### The density across crystals of space group P2/c: locating a target value

Which of 10 crystals of space group P2/c has a density of 6.9 g/cm³ (tolerance 0.1 g/cm³)? Candidates are evaluated sequentially with r2SCAN in the unnamed code. The candidates and their known mean atomic mass:

```
candidate  mean atomic mass (u)
NbBiO4                       61
SnSiO3                       39
NbGaO4                       38
MgWSe4                       87
TaNb2In                     120
NbTlO4                       60
TaBiO4                       76
NbInO4                       45
ScTaO4                       48
TiTaV2C4                     47
```

The selection is guided by earlier results for crystals of space group P2/c: in these, mean atomic mass and density mostly increase together.

Initial candidate: NbTlO4, with 7.8 g/cm³.

This is above the target, so the next candidate has a lower mean atomic mass: NbInO4, with a mean atomic mass of 45 u. It gives 6.2 g/cm³.

From a linear fit to the last two results, the target corresponds to a mean atomic mass near 52 u. ScTaO4, at 48 u, is calculated next: 6.9 g/cm³.

This is the crystal that was sought, and the search ends.